# Hf2Ti2AlN3 (P-3m1): finding the biaxial strain in the (0001) plane that gives the wanted mean nearest-neighbour distance

Using PET-MAD-S 1.6 in UPET 0.3.1, I searched for the biaxial strain in the (0001) plane at which Hf2Ti2AlN3 (P-3m1) has a mean nearest-neighbour distance of 2.2605 Å, to within 0.0009 Å. The available runs cover -0.75, 0, +0.75 and +1.5 % and nothing in between.

The run at -0.75 % comes out at 2.2489 Å.

At this point the value was too low, and it is known that stretching a crystal usually moves its atoms apart. Following that, I tried 0 %, which gave 2.2549 Å.

By a linear estimate from the last two runs, the target lies near +0.70 %. I run the closest available setting, +0.75 %, and get 2.2610 Å.

That is within the tolerance, so I ended the search here after three runs.

All runs described above are listed below in the order I made them.

| strain (%) | mean nearest-neighbour distance (Å) |
|---|---|
| -0.75 | 2.2489 |
| 0 | 2.2549 |
| 0.75 | 2.2610 |